# Searching crystals of three elements for a given mean nearest-neighbour distance

Among 10 crystals of three elements, we seek a mean nearest-neighbour distance of 2.72 Å, allowing a deviation of 0.03 Å. Calculations with PBE in VASP proceed one candidate at a time.

Each candidate comes with a known mean atomic mass, listed here.

```
candidate,structure,mean atomic mass (u)
Fe5CuPt2,Cmmm,91.6
Ga2InSb3,Cm,103.3
ZrSi2O6,C2,27.0
ScTaO4,Cmmm,48.3
CsNaF3,cubic perovskite,42.6
TiCo6Mo,P4/mmm,62.2
ZrMoN2,R-3m,53.8
Mg2SnP2,P-4m2,45.9
Fe2BiP,P-6m2,87.9
Zr3Si3N8,Pm,33.6
```

Earlier calculations on crystals of three elements reveal a trend: the crystals with a higher mean atomic mass mostly show a larger mean nearest-neighbour distance as well. The search follows this trend.

We begin with ZrSi2O6, which gives 1.67 Å.

We are below the target and move to Ga2InSb3, whose mean atomic mass of 103.3 u is higher. This gives 2.72 Å.

Here the result agrees with the target of 2.72 Å, which identifies this crystal as the one sought.